**Screening crystals that contain gallium by their formation energy**

We search among 9 crystals that contain gallium for one whose formation energy equals -0.44 eV/atom to within 0.08 eV/atom. Each candidate is calculated in turn, using PBE in VASP 6.6.1.

The table below lists, for each candidate, the volume per atom obtained in earlier calculations.

```
candidate,structure,volume per atom (Å³)
AlGaIn2O6,R3,11.0
Sc2AlGaN4,C2/m,10.3
Ga2CS,R3m,16.6
Al6GaAs6N,Imm2,21.1
Zr2GaFe3,P6_3/mmc,14.9
Sc3Ga2N5,R-3m,10.8
GaGe,I-4m2,19.2
GaInBSb3,Cm,27.5
Sc2GaInO6,R3,11.8
```

Since earlier results for crystals that contain gallium show that a larger volume per atom mostly goes with a higher formation energy, the volume per atom of each candidate serves as a guide in choosing which one to try. The search begins with Sc2AlGaN4, which yields -1.20 eV/atom. Because the last value is too low, the next candidate should have a larger volume per atom. Zr2GaFe3, at 14.9 Å³, is chosen and yields -0.39 eV/atom. This is within the tolerance around the target of -0.44 eV/atom, so the crystal sought has been found.